The aim is to find the share of Ga replaced by Al at which GaN (zinc blende) has a density of 4.023 g/cm³, within 0.100 g/cm³. Each run is a PBEsol calculation in the unnamed plane-wave code. The available settings are 0, 25, 50, 75 and 100 %, and runs at any other setting are not possible.

Starting at 25 % gives 5.441 g/cm³. Too high. To find the direction, a second run follows at 50 %, giving 4.741 g/cm³.

A linear estimate from the last two runs puts the target near 76 %. The next run is at 75 %, the closest setting available, and gives 4.010 g/cm³. That meets the target of 4.023 g/cm³. Search complete.